At what pressure is the effective electron mass of WMoSe4 (P-3m1) equal to 0.499 mₑ, within 0.006 mₑ? rev-vdW-DF2 calculations in VASP give the answer. Calculations can be done at 0, 1.5, 3 and 6 GPa and at no other setting.

First run: 6 GPa, result 0.449 mₑ.

Starting at the extreme setting left a value that is too low. Every remaining setting lies on one side. The next run uses 3 GPa and gives 0.497 mₑ.

The result lies within the tolerance, so no further run is needed.